**Searching among crystals that contain niobium for a particular formation energy**

Using PBE+D3(BJ) in the unnamed plane-wave code, I searched 12 crystals that contain niobium for a formation energy of -0.6123 eV/atom, within 0.0200 eV/atom, one calculation at a time.

I started from earlier calculations, which provide the mean nearest-neighbour distance of every candidate, as listed below.

```
candidate          mean nearest-neighbour distance (Å)
NbSbS4 (P2/m)                                    2.493
NbReS4 (P-6m2)                                   2.425
NbW3Te3S5 (Cm)                                   2.492
NbPI (P-6m2)                                     2.665
NbPtSe2S2 (P3m1)                                 2.481
NbWSeS3 (Cm)                                     2.439
NbWTe2S2 (P-6m2)                                 2.601
NbMo3S8 (Pm)                                     2.419
Nb2SeS3Br4 (Cm)                                  2.428
NbW2Se3S3 (Cm)                                   2.452
NbWO4 (P-6m2)                                    2.058
NbW3S8 (P6_3/mmc)                                2.412
```

Earlier results offer a useful hint for crystals that contain niobium. Those with a larger mean nearest-neighbour distance mostly also have a higher formation energy, so I chose with that in mind. The search opens with NbWSeS3, whose formation energy turns out to be -0.9688 eV/atom. The value is too low, so the next candidate has a larger mean nearest-neighbour distance: NbWTe2S2, at 2.601 Å, giving -0.6228 eV/atom. That meets the target of -0.6123 eV/atom, so this crystal is the one.